# Determination of the biaxial strain in the (001) plane at which HfNbC2 (P4/mmm) attains a specified maximum zone-centre phonon frequency without LO shift

Calculations with PET-OMat-S in UPET 0.3.1 are used to establish the biaxial strain in the (001) plane that gives HfNbC2 (P4/mmm) a maximum zone-centre phonon frequency without LO shift of 609 cm⁻¹, to within 1 cm⁻¹. Calculations are available only at the settings 0, +1.5, +3 and +4.5 %.

A first calculation is made at 0 %, with the result 599 cm⁻¹. At the outermost setting used in the first run, the value came out too low, which leaves only the settings on one side. Of these, +3 % is taken next and gives 616 cm⁻¹.

A linear estimate from the last two results places the target near +1.8 %. The closest setting available is +1.5 %, which yields 609 cm⁻¹. The tolerance is met, and no further runs are needed. In all, three runs were made.

A complete record of the runs, arranged in the order of execution, is given in the table below.

| strain (%) | max. phonon at Γ, no LO shift (cm⁻¹) |
|---|---|
| 0 | 599 |
| 3 | 616 |
| 1.5 | 609 |